We calculate the density of Ti2GeC (P6_3/mmc) with SevenNet-l3i5 in SevenNet 0.13.0 at several values of the strain along [0001] under uniaxial stress until it equals 5.538 g/cm³ within 0.004 g/cm³. Runs can be made at 0, +1, +2 and +3 % only.

Start at 0 %, which gives 5.567 g/cm³. Value too high. Since stretching a crystal usually lowers its density, next: +2 %, giving 5.507 g/cm³.

The last two runs, joined by a straight line, point to about +1.0 %. At +1 %, the closest available, the result is 5.537 g/cm³. This matches 5.538 g/cm³ within the tolerance. The search ends after three runs.

The table lists every run above in order of execution.

```
strain (%)  density (g/cm³)
0                     5.567
2                     5.507
1                     5.537
```